Selection of a crystal by minimum direct gap from crystals that contain gallium

The aim was to find which of 12 crystals that contain gallium had a minimum direct gap of 0.663 eV, within 0.100 eV. The minimum direct gap was calculated with PBE in VASP 6.6.1, one candidate at a time. Before the search, the mean nearest-neighbour distance of each candidate was known from earlier calculations. The values were these.

\begin{tabular}{lrr}
\hline
candidate & structure & mean nearest-neighbour distance (Å) \\
\hline
Al3Ga3WO12 & R3 & 1.907 \\
AlGa2SbP2 & I-4m2 & 2.454 \\
AlGa4As5 & R3m & 2.487 \\
YGa6InN8 & P-42m & 2.019 \\
LaGaO3 & Pnma & 2.094 \\
AlGa2As3 & Cm & 2.484 \\
Ga2B2PN3 & Cm & 1.713 \\
GaIn3P4 & R3m & 2.503 \\
Ga2InN3 & Cmc2\_1 & 2.006 \\
Lu2AlGa2N5 & I4mm & 2.039 \\
GaPO4 & I-4 & 1.597 \\
AlGaSbP & R3m & 2.469 \\
\hline
\end{tabular}

For crystals that contain gallium, earlier results showed that the minimum direct gap was mostly smaller where the mean nearest-neighbour distance was larger. The search made use of this.

First, YGa6InN8 was calculated, giving 1.256 eV. This was too high, so a crystal with a larger mean nearest-neighbour distance came next: Lu2AlGa2N5, with 2.039 Å. It gave 0.638 eV. This crystal was the one sought, and no further candidates were examined.